## Determination of the share of Mg replaced by Ag at which Mg (hcp) attains a prescribed lattice parameter a

Calculations with PET-OMat-S, performed with UPET 0.3.1, are used to establish at which share of Mg replaced by Ag the lattice parameter a of Mg (hcp) comes to 3.159 Å within 0.001 Å. The settings open to calculation are restricted to 0, 2.78, 4.17 and 6.25 %.

The first run, at 0 %, gives 3.185 Å.

The first run was made at the outermost setting available, and the value it gave lies above the target. Only settings on one side therefore remain, and the next run is made at 4.17 %, which gives 3.168 Å.

A linear estimate from the last two runs places the target at about 6.4 %. The run is therefore made at 6.25 %, the nearest available setting, and yields 3.159 Å.

The tolerance is thereby met, and no further runs are needed.